Locating the pressure at which Al (fcc) attains a target mean nearest-neighbour distance

The aim is to find the pressure that brings the mean nearest-neighbour distance of Al (fcc) to 2.757 Å with a tolerance of 0.007 Å. Calculations are carried out at the r2SCAN level in GPAW 26.7.0. The search is restricted to the discrete settings 0, 2.5, 5 and 10 GPa.

A first run is performed at 0 GPa and gives 2.825 Å. The present value is too high. Because pressure usually brings the atoms closer together, the appropriate next setting is 5 GPa, and this yields 2.780 Å. Moving further in the same direction, to 10 GPa, is required, as the last step did not go far enough. The result is 2.743 Å. No admissible setting is found: 5 GPa and 10 GPa are neighbouring settings whose results bracket 2.757 Å, but neither lies within the tolerance. The nearest result, 2.743 Å, is obtained with 10 GPa, and a straight line between the two results reaches the target at about 8.1 GPa.